Question: which of 11 films with (010) faces has an ionisation energy of 5.343 eV, within 0.100 eV? Ionisation energy was calculated one candidate at a time with RPBE in GPAW. The structures had been relaxed with PBEsol beforehand.

Earlier calculations give the following band gaps for the candidates:

| candidate | crystal structure | film | band gap (eV) |
|---|---|---|---|
| AlIn2P3(010) | Imm2 | 12.2 Å | 1.4 |
| GeSnO4(010) | Cmmm | 6.6 Å | 1.4 |
| BaCSNCl(010) | P2_1/m | 9.1 Å | 4.1 |
| AlInCu2O4(010) | C2/m | 6.1 Å | 0.5 |
| AlGa3As2P2(010) | Cm | 9.8 Å | 0.9 |
| TiGeO4(010) | Cmmm | 12.9 Å | 1.4 |
| Al5As2P3(010) | Imm2 | 9.8 Å | 1.0 |
| GaInN2(010) | Cm | 8.4 Å | 0.9 |
| AlGa2Sb3(010) | Imm2 | 13.0 Å | 0.6 |
| AlInAsP(010) | Cc | 4.1 Å | 2.0 |
| Si3Sn(010) | Fmm2 | 4.8 Å, H-capped | 1.3 |

Earlier results for films with (010) faces show that those with a larger band gap mostly have a higher ionisation energy. That guides the choice here.

The calculated ionisation energy of AlGa2Sb3(010), the first candidate, is 4.370 eV.

Since the value is too low, a larger band gap is needed. AlIn2P3(010), with 1.4 eV, gives 5.229 eV.

Too low. Moving to a larger band gap, I ran AlInAsP(010) (band gap 2.0 eV) and got 5.335 eV.

That is close enough to 5.343 eV to be within the tolerance, so this crystal is the one sought.